**Tuning the maximum gap near the Fermi level of SiS2 (P2_1/c) through the share of Si replaced by In**

To find the share of Si replaced by In at which SiS2 (P2_1/c) attains a maximum gap near the Fermi level of 3.27 eV, within 0.05 eV, we performed a series of r2SCAN calculations with the unnamed code. Prior to these calculations, the crystal structures were relaxed with r2SCAN+D3(BJ). Since runs are possible only at 0, 6.25, 12.5 and 25 %, the answer is restricted to these values.

An initial calculation at 12.5 % yields 2.99 eV. The value is below the target, but a single point cannot reveal which way to move, so a further calculation at 25 % was performed. It gives 2.44 eV.

Drawing a straight line through the last two points suggests that the target is reached at roughly 6.1 %. At the nearest available setting, 6.25 %, the calculation yields 3.28 eV. This value lies within the tolerance, so the search was complete after three runs.